To find the biaxial strain in the (0001) plane at which the in-plane stress of PdTe (NiAs type) comes to −2.312 GPa within 0.200 GPa, we ran r2SCAN calculations in the unnamed plane-wave code. Only the settings -1.5, -0.75, +0.75 and +1.5 % were available for the runs.

The search began at +1.5 %. The result was 2.370 GPa. Because more stretching needs more tensile stress and the last result was too high, the next setting followed directly: +0.75 %. Its run gave 1.183 GPa. Drawing a straight line through the last two results put the target near −1.46 %. The closest setting we could use was −1.5 %. It gave −2.281 GPa. This was within the tolerance, so the search ended after three runs.